# Selection from crystals with the cubic Laves structure that contain tantalum on the basis of formation energy

We require a crystal, from 8 crystals with the cubic Laves structure that contain tantalum, whose formation energy is 0.206 eV/atom (tolerance 0.010 eV/atom). Each candidate is calculated in turn with VASP at the PBEsol level. Previous calculations provide the mean nearest-neighbour distance for each candidate, as follows.

\begin{tabular}{lr}
\hline
candidate & mean nearest-neighbour distance (Å) \\
\hline
TaNb2 & 2.8304 \\
TaBe2 & 2.4213 \\
TaZn2 & 2.6219 \\
TaRu2 & 2.6656 \\
Ti2Ta & 2.7602 \\
TaCo2 & 2.4819 \\
TaV2 & 2.6368 \\
TaFe2 & 2.5058 \\
\hline
\end{tabular}

Past results for crystals with the cubic Laves structure that contain tantalum suggest that a larger mean nearest-neighbour distance mostly means a higher formation energy, and this is used to guide the search.

1. First candidate: TaFe2, giving a formation energy of −0.251 eV/atom.
2. Next comes Ti2Ta, chosen for its larger mean nearest-neighbour distance of 2.7602 Å because the last result was too low, and it yields 0.200 eV/atom.

This crystal meets the requirement, and no further candidates need checking.